Which of 14 crystals of space group R-3m that contain chlorine has an elastic constant C33 of 53.8 GPa, within 3.0 GPa? I calculate the elastic constant C33 candidate by candidate with PET-OMat-S in UPET. Earlier calculations give the following volume per atom for the candidates.

```
candidate    volume per atom (Å³)
Li4PCl                      18.37
GdTaP2Cl2                   22.16
Ca2PCl                      25.85
LuTaP2Cl2                   21.42
Cs2Rb2PCl                   48.70
Ga2PCl                      20.55
YTaP2Cl2                    21.95
Li4NCl                      12.68
Cd2BiCl                     29.42
Al2PCl                      19.76
Cs4NbBiCl12                 37.20
Sr2PCl                      30.59
Li4BrCl3                    17.98
Rb2Na2PCl                   39.56
```

Among crystals of space group R-3m that contain chlorine, a larger volume per atom has mostly gone with a lower elastic constant C33 in earlier results. I let this guide my choice. Run 1: Cs2Rb2PCl, with an elastic constant C33 of 11.5 GPa. Too low. The next candidate has a smaller volume per atom: Sr2PCl (30.59 Å³). The result is 41.6 GPa. Drawing a straight line through the last two results gives a volume per atom of about 23.25 Å³ for the target. Of those left, GdTaP2Cl2 is closest, at 22.16 Å³. The result is 75.0 GPa. I estimate with a straight line through the last two results that the target lies at a volume per atom of about 27.51 Å³. The nearest remaining candidate, Ca2PCl (25.85 Å³), gives 52.0 GPa. This is the crystal sought. The search is complete.